# Finding the share of Al replaced by Sc that gives AlN (wurtzite) a chosen Debye temperature

The aim here is to find the share of Al replaced by Sc that gives AlN (wurtzite) a Debye temperature of 721 K, within 6 K. All runs use PBEsol, in VASP 6.6.1. Values can be obtained at 0, 25, 50 and 75 %, but not in between.

A first run is made at 0 %. The result is 917 K. Too high a result at the end of the range leaves only one direction open. The first run gave such a result. The next run therefore uses 25 %. It yields 731 K. The direction was right, but the step was too small. A run further on, at 75 %, gives 648 K. Since the target lies between the values at 25 % and 75 %, the next run is at 50 %. This gives 703 K. Neither 25 % nor 50 % reaches 721 K within the tolerance, though the target lies between their results. These two settings are neighbours, so no setting fits. Of the two, 25 % is closer, with 731 K. A straight line through both results meets the target near 34 %.

The table that follows summarises the runs. Their order is the order of calculation.

```
share replaced (%)  elastic Debye temperature (K)
0                                             917
25                                            731
75                                            648
50                                            703
```